**Tuning In4AsP3 (I2_12_12_1) to a chosen shear modulus by varying the share of In replaced by Al**

For In4AsP3 (I2_12_12_1), we look for the share of In replaced by Al at which the shear modulus comes to 28.5 GPa within 0.9 GPa. All runs use PET-MAD-S 1.6+D3(BJ) and are done in UPET 0.3.1. Runs can be done at 0, 12.5, 62.5, 87.5 and 100 %, but not at any setting in between or beyond.

At 12.5 %, the first result is 30.7 GPa. That is too high, and one run does not show which way to go, so a second run is made at 62.5 %. It gives 37.7 GPa.

The direction was wrong. Going to the other side, at 0 %, gives 28.2 GPa. That meets the target of 28.5 GPa. The search is complete after three runs. Exactly 28.5 GPa would correspond to about 1.5 %, interpolating between the runs.